## Finding the biaxial strain in the (0001) plane at which TaN (WC type) reaches a target minimum optical phonon frequency

The question is which biaxial strain in the (0001) plane gives TaN (WC type) a minimum optical phonon frequency of 438.22 cm⁻¹, with a tolerance of 0.90 cm⁻¹. MACE-MPA-0 calculations in MACE settle it. The choice is limited to -3, -2, -1 and 0 %, since calculations are possible at these settings and at no others.

First, 0 %: the run gives 420.68 cm⁻¹. The first run used the setting at one end of the range, and its result was too low. Only settings on one side remain, so the next run used -1 %, which gave 425.81 cm⁻¹. The last two runs, joined by a straight line, point to about -3.4 %. At -3 %, the nearest available setting, the result is 438.83 cm⁻¹. That result is within the tolerance, and the search stops after three runs.